### Screening crystals that contain oxygen for a particular band gap

Calculations with rSCAN in VASP 6.6.1 are used to identify which of 11 crystals that contain oxygen reaches a band gap of 1.5 eV, within 0.2 eV. The candidates are treated one at a time. All structures entered the calculations already relaxed, the relaxation having been done with LDA. Each candidate's mean atomic mass is known from the outset and appears in the table below.

| candidate | mean atomic mass (u) |
|---|---|
| Sc2SeO2 (I4/mmm) | 40.18 |
| CdNiO2 (P3m1) | 50.78 |
| TiSi3O8 (C2) | 21.68 |
| Zr2SiGeO8 (I-4) | 34.26 |
| Sr2NiWO6 (I4/m) | 51.38 |
| TiTaO4 (P-4m2) | 48.80 |
| InCuO (Cmme) | 64.79 |
| CsLaO2 (P4mm) | 75.95 |
| MnCdO2 (P3m1) | 49.84 |
| Ga2SeO2 (I4/mmm) | 50.08 |
| Sr2MgWO6 (I4/m) | 47.94 |

Previous results for crystals that contain oxygen reveal that the mean atomic mass and the band gap tend to move in opposite directions, those with a higher mean atomic mass mostly having a smaller band gap. This helps to narrow the search. Beginning with TiTaO4, the band gap is found to be 0.0 eV. Since the value is too low, the next candidate should have a lower mean atomic mass. Sc2SeO2, with 40.18 u, gives 1.6 eV. This crystal is therefore the one sought, and the search ends here.